We look for the pressure that gives Y2TaN3O (Immm) a lattice parameter c of 11.996 Å, to within 0.010 Å. Each run is a PBEsol calculation in the unnamed plane-wave code. Each run must use one of the listed settings. These are 0, 5, 10 and 15 GPa.

First try: 15 GPa. This gives 11.912 Å.

We know that pressure usually shortens the lattice parameters. The current value is too low. This points to 10 GPa as the next setting. The result is 11.995 Å.

Close enough. The target of 11.996 Å is reached, and the search ends after two runs.